We have 11 crystals that contain silver and want one whose bulk modulus is 63 GPa, give or take 5 GPa. The bulk modulus is calculated with UPET at the PET-OMat-S level, one crystal at a time.

Before we begin, it helps to look at the formation energy of each candidate, known from earlier calculations.

| candidate | structure | formation energy (eV/atom) |
|---|---|---|
| Cu3Ag3GeSn | Pmm2 | 0.0801 |
| Al2Ni2Ag | R-3m | -0.1195 |
| MnAl2Ag | P4/mmm | -0.1940 |
| Li2Ag2Sn2SbAs3 | Fmm2 | -0.1913 |
| AlNiAg | I4mm | -0.2425 |
| AgAu4Pd | P-6m2 | -0.0222 |
| Ce4Cu2AgAu | Pmmm | -0.1978 |
| In3AgAs2Te2 | P-4m2 | -0.2594 |
| InAg2Au | P4/mmm | -0.1104 |
| AgMo | P4/mmm | 0.4998 |
| AgRu3 | I4/mmm | 0.5484 |

For crystals that contain silver, earlier results suggest that the bulk modulus is mostly higher where the formation energy is higher. This is our guide in choosing the next candidate. We start with AgAu4Pd, whose bulk modulus comes out as 127 GPa. The result is above the target, so the next candidate should have a lower formation energy. We choose In3AgAs2Te2, with -0.2594 eV/atom, and get 41 GPa. A straight line through the last two results puts the target at a formation energy of about -0.1987 eV/atom. Of the crystals left, Ce4Cu2AgAu comes nearest, with -0.1978 eV/atom, and it gives 66 GPa. This is within the tolerance, so this crystal is the one we were looking for.